Screening of crystals of space group Cm that contain sulfur for a target density

It is to be found which of 11 crystals of space group Cm that contain sulfur reaches a density of 4.7 g/cm³ to within 0.1 g/cm³. For this, r2SCAN+D3(BJ) calculations in VASP are run on one candidate at a time.

The table below lists the known mean atomic mass of each candidate.

```
candidate,mean atomic mass (u)
Ta4Se5S3,101
Sn2Te3S,109
Mo2TeSe2S,85
HfSeS,97
Zr3SnS8,54
Sn3Se5S,87
TiMoS4,45
Zr2TiSe5S,73
TiSnSe2S2,65
In4Sb4SeS3,93
Hf2TeSeS2,105
```

In choosing candidates, use is made of earlier results for crystals of space group Cm that contain sulfur, in which a higher density was mostly found where the mean atomic mass was higher. A first calculation was made for Hf2TeSeS2, giving 6.8 g/cm³. Since the result was too high, Zr2TiSe5S was chosen next for its lower mean atomic mass of 73 u. A value of 5.1 g/cm³ was obtained. According to a straight line through the last two results, a mean atomic mass of about 65 u is needed. The nearest remaining candidate, TiSnSe2S2 (65 u), gave 4.7 g/cm³. With this result, the crystal sought is identified, and the search is stopped.